KLiSe (P4/nmm): solving for the biaxial strain in the (110) plane at a given density

Target: a density of 2.83 g/cm³ for KLiSe (P4/nmm), give or take 0.01 g/cm³. The setting to find is the biaxial strain in the (110) plane. Calculations are done with PET-MAD-S 1.6 in UPET 0.3.1. The available settings are -0.75, 0, +0.75 and +1.5 %. There are no runs at any other setting.

The first calculation, at -0.75 %, yields 2.86 g/cm³. The value so far is too high. Since stretching a crystal usually lowers its density, the next setting to try is +0.75 %, on the side that this points to. It gives 2.80 g/cm³.

On a straight line through the last two results, the target sits at about 0.00 %. At 0 %, the nearest setting, we get 2.83 g/cm³. This lies within the tolerance of the target, and the search is done.